The goal is a defect formation energy of 1.40 eV, within 0.08 eV. The candidates are 13 germanium vacancies. We calculate them one after the other with rev-vdW-DF2, using VASP. We already know the maximum shift of a host atom of every candidate from earlier calculations:

```
candidate    crystal structure                                       defect  max. shift of a host atom (Å)
GeSb2Te2S2                 R3m                 Ge vacancy, cell of 27 atoms                           0.20
GeSnO2                  P4/nmm                 Ge vacancy, cell of 31 atoms                           0.24
GeBiSbS4                   R3m                 Ge vacancy, cell of 27 atoms                           0.91
GeSiC2                     R3m                 Ge vacancy, cell of 27 atoms                           0.17
Ge2SbAsTe5                P3m1   Ge vacancy (site 2 of 2), cell of 35 atoms                           0.41
Ge2SnTe2Se                P3m1  Ge vacancy (next to 6 Te), cell of 23 atoms                           0.36
GeSb2Te3S                  R3m                 Ge vacancy, cell of 27 atoms                           0.20
GaGe2SbTe5                P3m1   Ge vacancy (site 2 of 2), cell of 35 atoms                           0.37
GeSb2S4                      –          Ge vacancy, sheet, cell of 27 atoms                           1.00
Zn3GeO4                    R3m                 Ge vacancy, cell of 31 atoms                           0.51
PtGeSb2Te5                P3m1                 Ge vacancy, cell of 35 atoms                           0.40
Ge3I4Br2                 P-3m1  Ge vacancy (next to 6 Br), cell of 35 atoms                           0.17
GeSb2Te2Se2                R3m                 Ge vacancy, cell of 27 atoms                           0.19
```

For germanium vacancies, earlier results show that a larger maximum shift of a host atom mostly goes with a lower defect formation energy. We use this to pick the next candidate. The first candidate is the Ge vacancy in Zn3GeO4. The calculation gives 0.21 eV. This falls short. We try the Ge vacancy in GeSnO2, with a smaller maximum shift of a host atom of 0.24 Å. It gives 1.33 eV. This value is close enough to 1.40 eV. We have found our crystal.